Pressure required for a given lattice parameter a of CuGeO2 (P4/nmm)

The question is which pressure gives CuGeO2 (P4/nmm) a lattice parameter a of 3.7029 Å, allowing 0.0030 Å. It is settled by r2SCAN calculations in the unnamed plane-wave code. The data cover the settings 0, 2.5, 5 and 7.5 GPa and no others.

The first run, at 0 GPa, gives 3.7261 Å. So far the result is too high, and pressure usually shortens the lattice parameters. The search therefore moves to 2.5 GPa, which gives 3.7035 Å. The search is complete after two runs, since the result lies within the tolerance.